## Picking a crystal by its effective hole mass: a look at crystals that contain aluminium

Here the goal is an effective hole mass of 0.25 mₑ, to within 0.03 mₑ, and the candidates are 11 crystals that contain aluminium. Using r2SCAN in the unnamed plane-wave code, we calculate them one at a time.

From previous calculations, the candidates have these values of band gap:

```
candidate	structure	band gap (eV)
AlIn5As2P4	P3m1	0.4
LaLuAl2O6	P-3m1	3.9
ScAlO3	C2/c	4.5
BeAl2SiP4	I-42m	1.6
Al3CuP2Se2	P-4m2	1.2
LuAlO3	cubic perovskite	3.6
AlGa2In2P5	R3m	1.3
Al2CuAgTe4	I-42m	1.0
Al3Ga2As5	R3m	1.5
Al3GaIn2P6	P-4m2	1.9
AlGaInAs3	P6_3mc	0.6
```

The choice is guided by a pattern seen earlier in crystals that contain aluminium. Those whose band gap is larger mostly have a larger effective hole mass. The first candidate is LuAlO3, with an effective hole mass of 0.74 mₑ. That is too high, so the next pick has a smaller band gap: Al3GaIn2P6, at 1.9 eV. It gives 0.29 mₑ. A linear estimate from the last two results points to a band gap near 1.7 eV. Of those still untested, BeAl2SiP4 is closest at 1.6 eV, and it comes out at 0.35 mₑ. So BeAl2SiP4 went the wrong way. The rule of thumb does not always hold, and the band gap is only part of the picture. Because the last value is too high, AlGa2In2P5 is chosen next for its smaller band gap of 1.3 eV, yielding 0.26 mₑ. That matches the target of 0.25 mₑ, so this crystal is the one the search was after.